Target: a volume per atom of 13.588 Å³ for Si2SnO6 (C2), give or take 0.040 Å³. The setting to find is the biaxial strain in the (100) plane. Calculations are done with revPBE+D3(BJ) in CP2K 2026.2. The available settings are -2.4, -1.2, 0, +1.2 and +2.4 %. There are no runs at any other setting.

At 0 %, the result is 13.425 Å³.

The value so far is too low. Since stretching a crystal usually gives it more volume, the next setting to try is +1.2 %, on the side that this points to. It gives 13.611 Å³. That is within the tolerance, so the search stops here.